At which biaxial strain in the (100) plane does the band gap of AlH3O3 (P2_1/c) reach 9.575 eV, within 0.010 eV? Calculations with GLLB-SC in GPAW 26.7.0 are used to find out. Prior to the calculations, each structure was relaxed using PBE+D3(BJ). Only the settings -3, -2, -1 and 0 % can be computed.

At 0 %, the starting point, the result is 9.441 eV. A value too low at the extreme setting leaves settings on one side only. Of these, −2 % comes next. Its result is 9.575 eV. The target was 9.575 eV. This result is within the tolerance, so no further run is needed.